**Searching crystals of space group R3 for a target mean nearest-neighbour distance**

Which of 17 crystals of space group R3 has a mean nearest-neighbour distance of 2.61 Å, within 0.03 Å? We calculate the mean nearest-neighbour distance one candidate at a time with PBE in VASP. The following table gives the mean atomic mass, known in advance, for each candidate.

\begin{tabular}{lr}
\hline
candidate & mean atomic mass (u) \\
\hline
Y3ScO6 & 40.8 \\
ScTi2BiO6 & 44.6 \\
WMo & 139.9 \\
LaRu2SbO6 & 55.9 \\
Al3GaIn4O12 & 40.1 \\
Mg2SiSnO6 & 29.1 \\
AlGaIn2Se6 & 80.0 \\
Sc2TaNbSe6 & 83.8 \\
Al2GaInO6 & 33.5 \\
La2ScInO6 & 53.4 \\
MgTi2ZnO6 & 28.1 \\
SrSc2SnO6 & 39.2 \\
ZnHgSn2O6 & 59.9 \\
Li2WSnS6 & 50.9 \\
LiTa2CuO6 & 52.8 \\
TiCr3O6 & 30.0 \\
NaTeH6O6F & 18.1 \\
\hline
\end{tabular}

We choose candidates using a trend from earlier results for crystals of space group R3: where the mean atomic mass is higher, the mean nearest-neighbour distance is mostly larger.

For Al3GaIn4O12, the first candidate, we get 1.99 Å. Since the value is too low, we try Sc2TaNbSe6, which has a higher mean atomic mass (83.8 u). It gives 2.66 Å. Fitting a straight line to the last two results gives about 80.5 u for the mean atomic mass. The closest candidate left is AlGaIn2Se6 (80.0 u), which yields 2.58 Å. The search therefore ends with this crystal as the one we are looking for.